**Selecting by longitudinal speed of sound among crystals that contain gold**

Among 12 crystals that contain gold, I wanted to find one with a longitudinal speed of sound of 2.78 km/s, allowing 0.03 km/s. Rather than calculating all of them, I computed the longitudinal speed of sound with PET-OMat-S in UPET for one candidate after another. From earlier calculations, the volume per atom of each candidate is already known. I list these values in the following table.

| candidate | structure | volume per atom (Å³) |
|---|---|---|
| Cu5Au3Sn8 | Pm | 21.07 |
| CuAuSn2 | P-6m2 | 21.60 |
| RbGa6Au4 | P-6m2 | 20.41 |
| AuIrSe2 | R-3m | 22.98 |
| ZnAu3 | Cu3Au type | 17.18 |
| AgAu2Pt3 | C2 | 16.63 |
| NaLiAu2Ge2 | Imm2 | 19.64 |
| In2NiAgAu | P3m1 | 19.58 |
| CdAuPdPt | P2/m | 17.05 |
| CuAuSn8 | C222 | 25.57 |
| CoCuAu2Pd2 | Pm | 15.14 |
| AlGaAu2O4 | R-3m | 11.98 |

Earlier results for crystals that contain gold show that those with a larger volume per atom mostly have a lower longitudinal speed of sound. I use this to guide the choice of the next candidate.

I began with CoCuAu2Pd2, for which the longitudinal speed of sound comes out as 3.90 km/s.

As the value is too high, I went on to AuIrSe2, whose volume per atom of 22.98 Å³ is larger. The calculation gives 3.63 km/s.

Since the value exceeds the target, the next candidate should have a larger volume per atom. I chose CuAuSn8 (25.57 Å³) and obtained 2.79 km/s.

The search is over: this is the crystal that meets the target of 2.78 km/s.